The task is to find which of 10 point defects in crystals that contain sulfur has a change in volume per atom of −0.76 %, within 0.10 %. The change in volume per atom is calculated for one candidate at a time with PET-MAD-S 1.6+D3(BJ) in UPET 0.3.1.

The candidates and their distance to the site's neighbours, known from earlier calculations, are as follows.

```
candidate  crystal structure                      defect  mean distance to neighbours (Å)
Ta2S5                   Pmmn   W-doped, cell of 28 atoms                             2.32
Mo4Se5S3                P3m1  Sb-doped, cell of 36 atoms                             2.76
Sn3SeS5                   Cm                      10% As                             2.68
W4TeSe6S                P3m1  Br-doped, cell of 48 atoms                             2.56
In2SeS                   R3m                    14.3% Cl                             2.68
In2S3                   R-3c                      25% Cd                             2.66
Bi2Te2S                 R-3m  Se-doped, cell of 35 atoms                             2.85
HfSnSeS3                P3m1  Cl-doped, cell of 24 atoms                             2.66
MoS2                P6_3/mmc                       25% P                             2.45
Mo4Se3S5                P3m1  Bi-doped, cell of 36 atoms                             2.86
```

Earlier results for point defects in crystals that contain sulfur show that those with a larger distance to the site's neighbours mostly have a larger change in volume per atom. This guides the choice of candidates.

The first candidate is Se-doped Bi2Te2S, with a calculated change in volume per atom of −0.57 %. With the value too high, the next choice is Sn3SeS5 with 10% As, whose distance to the site's neighbours of 2.68 Å is smaller. The calculation gives 0.43 %. For Sn3SeS5 with 10% As, the result departs from the target instead of approaching it. This indicates that the distance to the site's neighbours does not account for everything. The search continues nonetheless. With the value too high, the next choice is Br-doped W4TeSe6S, whose distance to the site's neighbours of 2.56 Å is smaller. The calculation gives −0.48 %. As the result lies above the target, MoS2 with 25% P is chosen next for its smaller distance to the site's neighbours of 2.45 Å. It yields −0.71 %. With this result the target of −0.76 % is met within the tolerance, and the search among the crystals ends here.